**Finding the thickness of a film with (110) faces that gives ZnPt (P4/mmm) a chosen mean nearest-neighbour distance**

For ZnPt (P4/mmm), I searched for the thickness of a film with (110) faces that gives a mean nearest-neighbour distance of 2.628 Å within 0.001 Å, using calculations with PET-OMAD-S in UPET 0.3.1. I could only run the calculations at 6.1, 10.2, 14.2 and 18.3 Å.

The first calculation was at 18.3 Å, and the result was 2.632 Å. Since I had started at one end of the range and the result was too high, I could only move in one direction. I chose 14.2 Å next, and it gave 2.627 Å. The run at 14.2 Å gave 2.627 Å, which is close enough to 2.628 Å. In total I needed two runs.